Here is how I searched 10 films that contain silicon for an ionisation energy of 7.32 eV, to within 0.10 eV. Each candidate was calculated separately with PBE+D3(BJ) in VASP 6.6.1. The crystal structures I started from were relaxed with PBEsol. Earlier calculations give the band gap for each candidate, as follows:

```
candidate	crystal structure	film	band gap (eV)
Al2SiGeO7(010)	Cm	7.9 Å	2.91
SiO2(001)	P4_12_12	8.8 Å	3.59
SiGeO4(010)	Cmmm	12.3 Å	2.22
Si15Sb2N18(0001)	–	7 Å, Sb at the surface	1.47
SiGe2Sn(100)	Pmn2_1	10.3 Å, H-capped	0.92
SiGeAs2O(010)	Cc	12.7 Å	0.87
Si3SnC4(11-20)	P3m1	8.0 Å	0.55
Si2GeC(100)	Pmn2_1	8.5 Å	0.34
SnGeSiC(11-20)	P3m1	3.7 Å	0.75
SiC(10-10)	P6_3mc	8.0 Å, H-capped	2.75
```

The choice was guided by earlier results on films that contain silicon: those with a larger band gap mostly also have a higher ionisation energy. I started with Si2GeC(100), whose ionisation energy came out at 4.77 eV. That was too low. I tried SiC(10-10) next, with a band gap of 2.75 eV, which is larger, and found 5.03 eV. Too low. Next I took SiO2(001), whose band gap is larger (3.59 eV), and got 8.09 eV. Too high. Next I took Al2SiGeO7(010), whose band gap is smaller (2.91 eV), and got 7.38 eV. That makes this the crystal I was after, matching 7.32 eV closely enough.